The question addressed here is at which strain along [110] under uniaxial stress the density of Ga2CdO4 (spinel) equals 6.310 g/cm³ to within 0.004 g/cm³. Calculations with PBE in Quantum ESPRESSO 7.5 are used to answer it. The available runs are restricted to the settings -2, -1, 0, +1 and +2 %.

Starting at -2 %, the calculation returns 6.335 g/cm³. It is known that stretching a crystal usually lowers its density. With the present value too high, the appropriate next setting is 0 %, and it gives 6.291 g/cm³. The last two results, joined by a straight line, reach the target at roughly -0.9 %. At -1 %, the nearest available setting, the result is 6.313 g/cm³. This meets the target within the tolerance, and the search is concluded.